**Target mean nearest-neighbour distance within a group of crystals that contain germanium**

Target: a mean nearest-neighbour distance of 1.670 Å, within 0.030 Å. Candidates: 15 crystals that contain germanium. Each is calculated in turn with MACE-MPA-0 in MACE.

The mean atomic mass is known for all candidates and is given here.

| candidate | mean atomic mass (u) |
|---|---|
| Ru8Si7Ge (R3) | 67.36 |
| ScVSi2Ge2 (Amm2) | 49.55 |
| Co3Ge2 (P-6m2) | 64.41 |
| MgGeO3 (Cmcm) | 28.99 |
| SiGeO4 (C2) | 27.45 |
| ZrTiSi2Ge2 (C2) | 56.75 |
| Si2Ge (P-3m1) | 42.93 |
| EuPtGe3 (I4mm) | 112.99 |
| ZrHfSi2Ge2 (C2) | 78.52 |
| ZrGeO4 (P4/mmm) | 37.98 |
| TaNi6SiGe (P-6) | 70.42 |
| Cu4Hg2GeSnTe8 (Amm2) | 116.72 |
| CoPdSiGe (P2_1) | 66.52 |
| Cd2GeSnAsP3 (Cm) | 73.00 |
| Ni2SiGe (P4/mmm) | 54.53 |

For crystals that contain germanium, mean atomic mass and mean nearest-neighbour distance mostly rise together: a higher mean atomic mass, a larger mean nearest-neighbour distance. This guides which candidate comes next. Run 1 is Cd2GeSnAsP3. Its mean nearest-neighbour distance comes out as 2.457 Å. Too high. Next is a crystal with a lower mean atomic mass, MgGeO3 at 28.99 u. Result: 1.952 Å. This is too high. The next candidate is SiGeO4, whose mean atomic mass is lower, at 27.45 u. It gives 1.658 Å. That matches 1.670 Å. Search done after three runs.